### Matching a desired band gap among crystals that contain tin

This search aims to find which of 16 crystals that contain tin reaches a band gap of 0.948 eV, to within 0.100 eV. The calculations use SCAN+rVV10 in VASP, one crystal after another. What is known beforehand is the mean atomic mass of each crystal, listed in the table below.

| candidate | structure | mean atomic mass (u) |
|---|---|---|
| Mg2GeSnAs2P2 | C2 | 56.5 |
| ScTaSn2O6 | Fm-3m | 55.9 |
| InNiAuSn | P3m1 | 122.3 |
| Ti3SnO8 | C222 | 32.5 |
| Sn2SeS3 | R-3m | 68.8 |
| ZrSn3Se8 | P-3m1 | 89.9 |
| BeSnAs2 | I-42d | 69.4 |
| LaTaSn2O6 | Fm-3m | 65.3 |
| PdSnS | Pca2_1 | 85.7 |
| CaSn2PbO6 | P4/mmm | 58.1 |
| CdSnSe2 | P4/mmm | 97.3 |
| AuPd2Sn | P4/mmm | 132.1 |
| TiSnO4 | I-4m2 | 38.4 |
| SiGe2Sn | Pmm2 | 73.0 |
| CdAg2SnTe4 | I-42m | 119.7 |
| SnS | Cmcm | 75.4 |

For crystals that contain tin, previous calculations show that those with a higher mean atomic mass usually have a smaller band gap, and the search makes use of this trend.

For ZrSn3Se8, the first crystal tried, the result is 0.356 eV.

Being too low, the result points towards a lower mean atomic mass, so SiGe2Sn is tried next. Its mean atomic mass is 73.0 u, and it yields 0.000 eV.

Contrary to the rule of thumb, SiGe2Sn lands further from the target, a reminder that the mean atomic mass does not tell the whole story. The search continues from here. Being too low, the result points towards a lower mean atomic mass, so TiSnO4 is tried next. Its mean atomic mass is 38.4 u, and it yields 2.791 eV.

On a linear estimate from the last two results, the target lies at a mean atomic mass near 61.2 u. CaSn2PbO6, with 58.1 u, is the closest of the remaining crystals and gives 2.425 eV.

Since the value is above the target, the search moves to a crystal with a higher mean atomic mass, namely BeSnAs2 (69.4 u), which gives 0.845 eV.

A linear estimate places the target at a mean atomic mass of around 68.7 u, so the next candidate is Sn2SeS3, whose mean atomic mass is 68.8 u. It gives 0.965 eV.

The result sits close enough to the target to settle the matter, and the search ends with this crystal after six runs.